We wanted to find the thickness of a film with (110) faces at which the mean nearest-neighbour distance of ZnO (zinc blende) came to 1.9290 Å, within 0.0010 Å, and answered this with Tersoff calculations in LAMMPS 22 Jul 2025. Only 6.4, 8, 9.7 and 11.3 Å were open to calculation, so the answer had to be chosen from among these values.

The first run, at 6.4 Å, gave 1.9170 Å. With the first run at the end of the available range and its result too low, every remaining candidate lay on one side. We took 8 Å next and obtained 1.9288 Å. With the result inside the tolerance around the target of 1.9290 Å, the search finished after two runs.